### Selecting from crystals that contain zirconium by density of states near the Fermi level

This search goes through 11 crystals that contain zirconium to find one with a density of states near the Fermi level of 0.890 states/eV per atom within 0.010 states/eV per atom. The calculations use PBE in Quantum ESPRESSO, one crystal at a time. The following table lists the mean nearest-neighbour distance of each candidate, taken from earlier calculations.

```
candidate     structure  mean nearest-neighbour distance (Å)
ZrHfNi6           P-6m2                                2.528
ZrHf2CN2           Imm2                                2.277
Zr2HfTiSi4           Pm                                2.574
ZrHf3N4          I4/mmm                                2.264
Zr3TiN4            R-3m                                2.246
Zr2HfAl3Ni3        Amm2                                2.579
Zr2HfCN2           I4mm                                2.288
ZrRuSi2          P4/mmm                                2.766
ZrWN2             P-3m1                                2.227
ZrHg3        Cu3Au type                                3.147
ZrTiSi2            Cmmm                                2.649
```

In earlier results for crystals that contain zirconium, crystals with a larger mean nearest-neighbour distance were mostly found to have a higher density of states near the Fermi level. This is taken into account when selecting the next candidate.

The first candidate is Zr2HfCN2, and its density of states near the Fermi level comes out as 0.264 states/eV per atom.

The result lies below the target. We therefore move to a larger mean nearest-neighbour distance and calculate ZrHg3 (3.147 Å), which yields 0.893 states/eV per atom.

It matches the target of 0.890 states/eV per atom within the tolerance, and the search stops after two runs.